# Matching a desired maximum zone-centre phonon frequency without LO shift across crystals that contain tantalum

The aim is to identify one of 11 crystals that contain tantalum with a maximum zone-centre phonon frequency without LO shift of 369.0 cm⁻¹, accurate to 20.0 cm⁻¹, and MACE-MPA-0 calculations in MACE 0.3.16 are carried out candidate by candidate.

Previous calculations have established the mean nearest-neighbour distance for each candidate, and the table that follows gathers these results.

```
candidate    structure  mean nearest-neighbour distance (Å)
KNaTaNbO6           R3                                2.052
Ta2S5             Cmmm                                2.379
TaVBe2Ga2        P-6m2                                2.365
Ta3W4             C2/m                                2.776
Li2Ta2CdO7      I4/mmm                                2.048
TiTaS4            Cmmm                                2.400
TiTaRu2        Heusler                                2.701
YScTa2O8            P2                                1.979
TaSiGe            I4mm                                2.732
Hf2Ta3CrC6          Cm                                2.187
TaAg3       Cu3Au type                                2.950
```

Earlier results for crystals that contain tantalum show that those with a larger mean nearest-neighbour distance mostly have a lower maximum zone-centre phonon frequency without LO shift, and this trend guided the choice of candidates.

Calculated first, Hf2Ta3CrC6 has a maximum zone-centre phonon frequency without LO shift of 746.6 cm⁻¹. As the result exceeds the target, the search turns to a crystal with a larger mean nearest-neighbour distance, namely TiTaRu2 (2.701 Å), and obtains 227.7 cm⁻¹. Too low a result leads next to TiTaS4, whose mean nearest-neighbour distance of 2.400 Å is smaller, and the calculation gives 379.5 cm⁻¹. This crystal is therefore the one that was sought, and the search ended there.